Locating a desired bulk modulus among crystals of space group Pm that contain germanium

Calculations with PET-OMat-S in UPET 0.3.1, performed for one candidate at a time, were used to find which of 8 crystals of space group Pm that contain germanium has a bulk modulus of 160.5 GPa, within 2.0 GPa.

Below, the candidates are listed together with their volume per atom, taken from earlier calculations.

| candidate | volume per atom (Å³) |
|---|---|
| Co2Ni2SiGe | 11.3 |
| CoNi2PdGe4 | 14.3 |
| Ti3PtSi3Ge | 16.2 |
| NiPtGe | 14.4 |
| Ni3Pd3SiGe2 | 13.6 |
| Ni5Pd3Si2Ge6 | 14.4 |
| TiCoNi2Ge4 | 14.6 |
| Pd4Ir4Si5Ge3 | 15.4 |

Among crystals of space group Pm that contain germanium, a larger volume per atom has mostly gone with a lower bulk modulus in earlier results. The search was guided by this relation. The first candidate, NiPtGe, gives a bulk modulus of 149.7 GPa. With the value below the target, we turned to Ni3Pd3SiGe2, whose volume per atom is smaller at 13.6 Å³, giving 159.5 GPa. No other candidates were needed, because this crystal meets the target of 160.5 GPa within the tolerance.